## Thickness of a film with (001) faces required for a given minimum direct gap in ZrS2 (P2_1/c)

The thickness of a film with (001) faces giving a minimum direct gap of 1.06 eV ± 0.01 eV for ZrS2 (P2_1/c) is sought. Runs are made with PBEsol in VASP 6.6.1. The available settings are limited to 6.2, 9.3, 12.4 and 15.6 Å.

The first run is made at 9.3 Å. Result: 1.20 eV.

Result too high. A second setting, 15.6 Å, is tested to fix the direction. It gives 1.05 eV.

The value is within the tolerance, and the search was stopped here, after two runs.